Which of 13 lead vacancies has a defect formation energy of 4.1 eV, to within 0.2 eV? To answer this, the defect formation energy is calculated for one candidate at a time, with PBEsol in VASP 6.6.1. Previous calculations provide the outward shift of the neighbours of each candidate, and the table below gathers them together.

| candidate | crystal structure | defect | mean outward shift of neighbours (Å) |
|---|---|---|---|
| BaPbO3 | Imma | Pb vacancy, cell of 29 atoms | 0.100 |
| PbSnS2 | Amm2 | Pb vacancy, cell of 23 atoms | 0.059 |
| Li2GePbS4 | I-42m | Pb vacancy, cell of 31 atoms | 0.087 |
| TiNbPb2O6 | P4/mmm | Pb vacancy, cell of 29 atoms | 0.046 |
| SiPbC2 | P3m1 | Pb vacancy (site 1 of 2), cell of 31 atoms | -1.414 |
| Sn2Pb3Se2S3 | R3m | Pb vacancy (site 2 of 3), cell of 29 atoms | 0.147 |
| Ti2SnPb3O9 | Pm | Pb vacancy (site 2 of 3), cell of 29 atoms | 0.214 |
| SnPb4TeS4 | Cm | Pb vacancy (site 1 of 4), cell of 29 atoms | 0.054 |
| CdPbSe2 | R-3m | Pb vacancy, cell of 27 atoms | 0.068 |
| SiGe2Pb3 | P3m1 | Pb vacancy (next to 4 Ge), cell of 23 atoms | -0.893 |
| Li3Pb | Fm-3m | Pb vacancy, cell of 31 atoms | 0.029 |
| MgPbO2 | P4/nmm | Pb vacancy, cell of 31 atoms | 0.242 |
| Nb3Pb | Pm-3n | Pb vacancy, cell of 31 atoms | -0.085 |

Since earlier results for lead vacancies show the defect formation energy mostly to be higher when the outward shift of the neighbours is larger, the candidates are chosen with this in mind.

1. Starting with the Pb vacancy in Li2GePbS4, we obtain a defect formation energy of 3.5 eV.
2. Since the value falls short of the target, the next candidate should have a larger outward shift of the neighbours. This is the Pb vacancy in Sn2Pb3Se2S3, at 0.147 Å, which yields 1.6 eV.
3. This goes against the rule of thumb: the Pb vacancy in Sn2Pb3Se2S3 lies further from the target than before. Outward shift of the neighbours is therefore not all that matters, and we carry on. As the result lies below the target, the next choice is the Pb vacancy in MgPbO2, with a larger outward shift of the neighbours of 0.242 Å. It gives 4.2 eV.

This crystal is therefore the one we were looking for, and no further candidates need checking.